Using HSE06@PBE in GPAW, we calculate the band gap of one candidate after another from 12 crystals that contain germanium until one comes within 0.200 eV of 3.455 eV. The calculations use structures that had previously been relaxed with PBEsol.

As a guide, the table below shows the mean atomic mass of each candidate, known beforehand.

| candidate | mean atomic mass (u) |
|---|---|
| Ge3CO8 (C2) | 30 |
| Ca3Ga3Ge2SnH3 (R3) | 50 |
| SiGe5 (P-3m1) | 65 |
| Ge3SnO8 (C222) | 39 |
| Hf4SiGeN8 (C2/m) | 66 |
| ZrGe3O8 (I-42m) | 36 |
| Zn2Cd2GeSnO8 (Pmm2) | 48 |
| Mg4HfGeO8 (P3m1) | 34 |
| Cs2GeF6 (P-3m1) | 50 |
| Cs2Ge2Br3Cl3 (Cm) | 76 |
| Si2GeN4 (R3m) | 26 |
| SiGe2SnO8 (P-1) | 35 |

Earlier results for crystals that contain germanium show that those with a higher mean atomic mass mostly have a smaller band gap. This guides the choice of the next candidate.

For the first candidate, Si2GeN4, the band gap comes out at 3.871 eV. That is too high, so the next candidate is a crystal with a higher mean atomic mass: Ge3CO8, whose mean atomic mass is 30 u. It gives 5.413 eV. With Ge3CO8 the value moved in the wrong direction, which shows that mean atomic mass does not decide everything. The search continues. As the result lies above the target, the next choice is Zn2Cd2GeSnO8, with a higher mean atomic mass of 48 u. It gives 2.228 eV. The last two results, taken on a straight line, point to a mean atomic mass of about 41 u. We therefore take Ge3SnO8, whose mean atomic mass of 39 u is nearest, and obtain 3.506 eV. The result fits the target, so this is the crystal in question. In all, four runs were made.